## Search for the biaxial strain in the (001) plane that gives HfTi3N4 (Cmmm) the wanted density

At which biaxial strain in the (001) plane does the density of HfTi3N4 (Cmmm) reach 8.50 g/cm³, within 0.02 g/cm³? This was determined with GFN1-xTB calculations in tblite 0.8.0. Only the settings -1, 0, +1 and +2 % were accessible in the calculations.

Starting at 0 %, the calculation yields 8.41 g/cm³.
The value obtained so far is too low. Since stretching a crystal usually lowers its density, the next run uses −1 %, which gives 8.51 g/cm³.
This lies within the tolerance, so the search ends here.